Among 13 crystals that contain nitrogen, the search is for a crystal with a density of 3.50 g/cm³, within 0.20 g/cm³, and the candidates are taken one by one and calculated with r2SCAN+rVV10 using the unnamed plane-wave code. The mean atomic mass of each candidate is already known and is listed in the table below.

```
candidate,structure,mean atomic mass (u)
KCSN,Pbcm,24.29
AlB5P2N4,P3m1,16.58
Si3N4,P6_3/m,20.04
AlN,P-6m2,20.49
Ga2AsN,Cm,57.09
ZrNb2CN2,Imm2,52.84
ZrTi5N6,C2/m,34.55
Zr2TiSnN4Cl4,Fmm2,45.57
ScN,zinc blende,29.48
InBN2,P-3m1,38.41
Hf2InN,P6_3/mmc,121.45
LaY4N5,R-3m,56.46
SiGePb2N4,P3m1,71.39
```

Previous results for crystals that contain nitrogen suggest a common trend: where the mean atomic mass is higher, the density is mostly higher as well, and the search draws on this. The first candidate is ZrNb2CN2, and its density is calculated to be 7.73 g/cm³. The result lies above the target, so the next candidate should have a lower mean atomic mass. This is AlB5P2N4, whose mean atomic mass is 16.58 u, and it yields 2.27 g/cm³. A straight line through the last two results puts the target at a mean atomic mass of about 24.75 u. Among the remaining candidates, KCSN comes nearest, with 24.29 u, and it gives 2.00 g/cm³. Contrary to what the rule of thumb suggests, the value for KCSN lies further from the target, and the mean atomic mass clearly does not account for everything. The search proceeds nonetheless. With the value too low, the next choice is InBN2, which has a higher mean atomic mass of 38.41 u and gives 4.66 g/cm³. The last two results, joined by a straight line, point to a mean atomic mass of about 32.25 u. The search therefore continues with ZrTi5N6, whose mean atomic mass of 34.55 u is the closest among those left, and obtains 5.79 g/cm³. The result for ZrTi5N6 moved away from the target, contrary to the rule of thumb, which shows that the mean atomic mass is not all that counts. The search nevertheless continues. Because the value exceeds the target, ScN is tried next, since its mean atomic mass of 29.48 u is lower. It returns 3.41 g/cm³. This crystal is therefore the one that was sought, and the search ends here.